For MgGeP2 (I-42d), the share of Mg replaced by Be is to be found at which the extinction coefficient at 193 nm comes to 2.607, with a tolerance of 0.020. The runs are done with HSE06 in VASP 6.6.1. The runs are restricted to 0, 25, 50, 75 and 100 %.

First, 25 % is tried. This gives 2.561. The result is too low, and the direction cannot be told from a single run. At 75 %, 2.876 is then found.

Between 25 % and 75 % the target is crossed, so 50 % is calculated next, with 2.663 as the result. The target of 2.607 could not be met within the tolerance. It lies between the results for 25 % and 50 %, two neighbouring settings, of which 25 % comes closer with 2.561. Interpolating linearly between the two results, 2.607 is reached at about 36 %.